This search asks which of 10 aluminium-doped crystals reaches a maximum gap near the Fermi level of 3.28 eV, within 0.10 eV. We use r2SCAN+rVV10 in the unnamed plane-wave code and calculate one candidate at a time.

Earlier calculations already give the distance to the site's neighbours of each candidate, as listed in the following table.

| candidate | crystal structure | defect | mean distance to neighbours (Å) |
|---|---|---|---|
| Mg2Si | antifluorite | Al-doped, cell of 48 atoms | 2.63 |
| AgGaS2 | I-42d | Al-doped, cell of 64 atoms | 2.26 |
| MnGa2Se4 | I-4 | Al-doped, cell of 35 atoms | 2.42 |
| LiNbO3 | R3c | Al-doped, cell of 40 atoms | 1.92 |
| YGa2N3 | P3m1 | Al-doped, cell of 24 atoms | 1.95 |
| MgPbTeSe | R3m | Al-doped, cell of 28 atoms | 2.94 |
| Cd2SnO4 | Pbam | Al-doped, cell of 28 atoms | 1.95 |
| Ca2Ga2O5 | Ima2 | Al-doped, cell of 36 atoms | 1.93 |
| GaS | P6_3/mmc | Al-doped, cell of 32 atoms | 2.34 |
| Ga2Te5 | I4/m | Al-doped, cell of 56 atoms | 2.64 |

A useful guide here comes from earlier results for aluminium-doped crystals. In these, a larger distance to the site's neighbours is mostly found together with a smaller maximum gap near the Fermi level, and we chose candidates accordingly. We begin the search with Al-doped Ga2Te5 and obtain a maximum gap near the Fermi level of 1.18 eV. That lies below the target, so we move to Al-doped LiNbO3, which has a smaller distance to the site's neighbours of 1.92 Å. The calculation gives 3.53 eV. That is too high. The next candidate should have a larger distance to the site's neighbours, so we choose Al-doped YGa2N3, with 1.95 Å, and obtain 1.81 eV. This is too low, so we next take a crystal with a smaller distance to the site's neighbours: Al-doped Ca2Ga2O5, whose distance to the site's neighbours is 1.93 Å. It gives 3.22 eV. That matches the target of 3.28 eV, and so this crystal is the one sought. The search took four runs in total.